## Screening crystals that contain magnesium by minimum direct gap

Among 9 crystals that contain magnesium, which one reaches a minimum direct gap of 2.33 eV within 0.04 eV? The minimum direct gap is calculated for a single candidate at a time, using TPSS in VASP. All structures used here had first been relaxed with PBE. The mean atomic mass needs no new calculation. The values for all candidates are these:

```
candidate    structure  mean atomic mass (u)
MgSnO3             R-3                    38
Mg2PCl            P3m1                    29
MgGeN2          Pna2_1                    31
MgSiO3             R-3                    20
Mg5TeSe3S         Imm2                    52
Mg2HfSn2O8        C2/m                    46
Mg4ZrN4          P-43m                    27
Mg2GeSn2O8        C2/m                    37
Mg2Cd3TeSe4         Cm                    83
```

Previous results for crystals that contain magnesium point to a simple trend, in which those with a higher mean atomic mass mostly have a smaller minimum direct gap. The choice of candidates follows this trend.

For the first candidate, MgGeN2, the calculation gives 2.60 eV. To bring the result down, we choose Mg2GeSn2O8, whose mean atomic mass is higher at 37 u. The calculation gives 2.35 eV. The value agrees with the target within the tolerance, and the search is complete after two runs.